For Ti2AlCu (P4/mmm), we look for the shear strain between [001] and [110] that brings the mean nearest-neighbour distance to 2.681 Å, allowing a tolerance of 0.004 Å. Each run is a calculation with PBEsol in SIESTA 5.4.2. We should keep in mind that runs can only be made at the following settings: 0, +1.8, +3.6 and +5.4 %.

Starting at 0 %, we find 2.707 Å. With the first run at one end of the range and its value too high, there is only one direction left to search. +1.8 % comes next and yields 2.689 Å. That moved toward the target without reaching it. The next run is further on, at +3.6 %, and gives 2.670 Å. Here the search ends without a match. The settings +1.8 % and +3.6 % are neighbours, and the target of 2.681 Å falls between their results, but neither result lies within the tolerance. The closer of the two is +1.8 %, at 2.689 Å. A straight line between the two results would reach the target at about +2.6 %.